### Locating a specified bulk modulus among crystals of space group P4/nmm

Candidates: 12 crystals of space group P4/nmm. The bulk modulus of each is calculated in turn with PET-OMat-S in UPET until one reaches 69.48 GPa within 5.00 GPa. Known mean nearest-neighbour distances of the candidates, from earlier calculations, are as follows.

| candidate | mean nearest-neighbour distance (Å) |
|---|---|
| HfBrCl | 2.79 |
| ZrBrCl | 2.85 |
| KMgP | 2.91 |
| CoNiPd4 | 2.61 |
| AgPb | 3.01 |
| LiMgSb | 2.83 |
| Mn2GaCo4Si | 2.44 |
| LiMgAs | 2.63 |
| LiMgP | 2.54 |
| NaCuS | 2.59 |
| LiZrSiP | 2.56 |
| LiMgBi | 2.92 |

The choice of candidate follows a trend seen in earlier results for crystals of space group P4/nmm. There, a larger mean nearest-neighbour distance mostly comes with a lower bulk modulus.

First run: NaCuS, giving 49.77 GPa.

To raise the value, a crystal with a smaller mean nearest-neighbour distance is taken: LiMgP, at 2.54 Å. Its result is 59.14 GPa.

From a straight line through the two latest results, the target corresponds to a mean nearest-neighbour distance of about 2.48 Å. The next candidate is Mn2GaCo4Si, at 2.44 Å, with a result of 199.68 GPa.

Search closed without a match. The results so far and the search rule place the wanted crystal at a mean nearest-neighbour distance between 2.44 Å and 2.54 Å. None of the untried candidates falls in that interval. Closest result: LiMgP, at 59.14 GPa.